### Selecting from point defects in crystals that contain mercury by defect formation energy

Which of 8 point defects in crystals that contain mercury has a defect formation energy of 2.346 eV, within 0.090 eV? We calculate the defect formation energy with PBEsol in SIESTA 5.4.2, one candidate at a time. For each candidate, the outward shift of the neighbours is already known from previous calculations. The table collects these values.

| candidate | crystal structure | defect | mean outward shift of neighbours (Å) |
|---|---|---|---|
| ZnHg3Se2S2 | Pmm2 | Se vacancy, cell of 31 atoms | −0.15 |
| MgZnHgTe3 | P3m1 | Hg-on-Zn antisite, cell of 24 atoms | 0.12 |
| ZnCdHgS3 | P3m1 | S vacancy (next to 3 Cd and 1 Hg), +2% biaxial strain in the (0001) plane, cell of 23 atoms | −0.33 |
| Cd2HgSeS2 | P3m1 | Hg-on-Cd antisite (next to 3 S and 1 Se), cell of 24 atoms | 0.02 |
| Cd5HgS6 | P3m1 | Hg-on-Cd antisite (site 4 of 5), cell of 36 atoms | 0.01 |
| MgHgSe2 | Cm | Hg vacancy, +2% biaxial strain in the (10-10) plane, cell of 35 atoms | −0.30 |
| Zn5HgSe6 | Pm | Zn vacancy (site 1 of 5), cell of 23 atoms | −0.18 |
| ZnHgSe2 | P3m1 | Zn vacancy (site 3 of 3), cell of 35 atoms | −0.08 |

The choice of the next candidate follows a trend seen in earlier results for point defects in crystals that contain mercury: a larger outward shift of the neighbours mostly comes with a lower defect formation energy.

1. The search starts with the Hg-on-Cd antisite in Cd5HgS6. Its defect formation energy is 0.540 eV.
2. Too low a value calls for a smaller outward shift of the neighbours. With −0.18 Å, the Zn vacancy in Zn5HgSe6 fits, and its calculation yields 2.873 eV.
3. The last two results, joined by a straight line, point to an outward shift of the neighbours of about −0.14 Å. Of the candidates left, the Se vacancy in ZnHg3Se2S2 (−0.15 Å) comes closest, and its calculation returns 2.381 eV.

The crystal therefore satisfies the condition, and the search stops here.